Which of 11 crystals that contain antimony has a minimum direct gap of 3.6 eV, to within 0.2 eV? Calculations with PBE0@PBE in GPAW 26.7.0, one candidate at a time, answer this. The crystal structures were relaxed beforehand with PBE.

The table below gives the mean atomic mass of each candidate, which is already known.

```
candidate     structure  mean atomic mass (u)
Al3SbAs2O12          C2                 30.25
Sb2AsPO8             C2                 39.78
TlSbO3              R-3                 74.83
KSbO3               R-3                 41.77
SrMg2Sb2          P-3m1                 75.95
K2BiSbO6             R3                 50.49
Al3SbAs2           P3m1                 58.76
MgSb2O6        P4_2/mnm                 40.42
AlInSbP            Pmm2                 73.63
Al4Ga2Sb4AsP       P3m1                 70.03
Li2TaSbO6            R3                 41.26
```

Previous results for crystals that contain antimony point to a trend: a higher mean atomic mass mostly comes with a smaller minimum direct gap. The search follows this trend.

For Al3SbAs2O12, the first candidate, the calculated minimum direct gap is 5.8 eV.

The result is too high. Choosing a higher mean atomic mass, we take K2BiSbO6, whose mean atomic mass is 50.49 u, and get 3.7 eV.

This is the crystal in question, found after two runs.